### Searching crystals that contain arsenic for a given minimum optical phonon frequency

Which of 8 crystals that contain arsenic has a minimum optical phonon frequency of 52 cm⁻¹, within 2 cm⁻¹? To answer this, the candidates are calculated one at a time with GFN1-xTB in tblite 0.8.0. Below, the mean nearest-neighbour distance of each candidate is given. All values stem from earlier calculations.

| candidate | structure | mean nearest-neighbour distance (Å) |
|---|---|---|
| Ga5InAs6 | R3 | 2.4851 |
| In5AsP4 | R3m | 2.5858 |
| B3AsP2 | I-4m2 | 1.9941 |
| Ga4BAs5 | R3m | 2.3631 |
| Ga5As4N | Imm2 | 2.3226 |
| Al5AsP3N | Cm | 2.2400 |
| In7As2P3N2 | Cm | 2.4277 |
| Ga2In3AsP4 | R3m | 2.4968 |

Earlier results for crystals that contain arsenic show that those with a larger mean nearest-neighbour distance mostly have a lower minimum optical phonon frequency. This guides the choice.

1. In7As2P3N2 is the first candidate. Its minimum optical phonon frequency is 18 cm⁻¹.
2. This falls short of the target. The next crystal, Ga5As4N, has a smaller mean nearest-neighbour distance of 2.3226 Å. Its result is 53 cm⁻¹.

So this crystal meets the target of 52 cm⁻¹. The search stops.